ZnAu (CsCl type): finding the shear strain ε_xy that gives a chosen shortest interatomic distance

Goal: find the shear strain ε_xy at which ZnAu (CsCl type) has a shortest interatomic distance of 2.688 Å (±0.002 Å). All runs used PBEsol in the unnamed plane-wave code. Runs are only available at 0, +0.29, +0.57, +0.86, +1.14, +1.43, +1.71 and +2 %.

The first run, at +1.43 %, gives 2.684 Å.

Too low, but one run can't show which way to move. A second run at +1.14 %: 2.689 Å.

That is close enough, so the search stops after two runs.